In this exercise we look among 14 crystals of four elements for one with a formation energy of -1.59 eV/atom, within 0.10 eV/atom. The formation energy is calculated for one candidate at a time with r2SCAN in VASP.

We can use the mean atomic mass, which is already known for all candidates, and which the table below lists.

\begin{tabular}{lr}
\hline
candidate & mean atomic mass (u) \\
\hline
Si3Ge2PbC2 (Amm2) & 57.59 \\
Ba3SrZr2O8 (Amm2) & 57.86 \\
K3NaSe2O8 (P-3m1) & 30.44 \\
Mg2TiGeO6 (Cc) & 26.51 \\
HfNi2PtSi4 (Pm) & 75.41 \\
HfTiNb2O8 (Pm) & 45.01 \\
ZrHf2SnO8 (R3m) & 57.91 \\
GeSnTeSe (P4mm) & 99.48 \\
Zr8Al4CN3 (P-3m1) & 55.73 \\
TaW3Si7Ge (Cm) & 83.47 \\
Ba2LaRuO6 (C2/m) & 61.06 \\
CdSn2Pb2Te5 (P4mm) & 140.22 \\
La3AgSnS7 (P6\_3) & 72.31 \\
Sn4TeSeS2 (I-4m2) & 93.19 \\
\hline
\end{tabular}

Among crystals of four elements, earlier results show that the formation energy is mostly higher when the mean atomic mass is higher, which gives us a sensible order in which to test the candidates.

We start with Si3Ge2PbC2, whose formation energy comes out as 0.50 eV/atom. Since we are above the target, the next candidate should have a lower mean atomic mass. We choose Mg2TiGeO6, whose mean atomic mass is 26.51 u, and get -2.76 eV/atom. From the last two results, a linear estimate gives a mean atomic mass of roughly 37.66 u. Among the candidates left, K3NaSe2O8 is nearest with 30.44 u. The result is -1.56 eV/atom. This matches the target of -1.59 eV/atom, so the search stops after three runs.